A crystal with a set mean nearest-neighbour distance among crystals of space group R3m

This search looks for a mean nearest-neighbour distance of 2.298 Å, within 0.020 Å, among 11 crystals of space group R3m, calculating one candidate at a time with revPBE+D3(BJ) in VASP 6.6.1.

The mean atomic mass is already known for every candidate:

| candidate | mean atomic mass (u) |
|---|---|
| MgSnN2 | 42.8 |
| AlInAsP | 61.9 |
| Al2SbAs | 62.7 |
| AlGaAsP | 50.7 |
| SnPbBi2 | 186.0 |
| Ga2TeSe | 86.5 |
| In2SbAs | 106.6 |
| AlAgSeS | 61.5 |
| Ga2SbAs | 84.0 |
| NaAlSeS | 40.3 |
| Al2TeSe | 65.1 |

Among crystals of space group R3m, earlier results link a higher mean atomic mass to a larger mean nearest-neighbour distance in most cases. The search uses this.

1. The search starts with SnPbBi2, which gives 3.155 Å.
2. The value exceeds the target, which points to a lower mean atomic mass. AlAgSeS, with 61.5 u, gives 2.304 Å.

That matches the target of 2.298 Å, so this is the crystal sought. The search ends after two runs.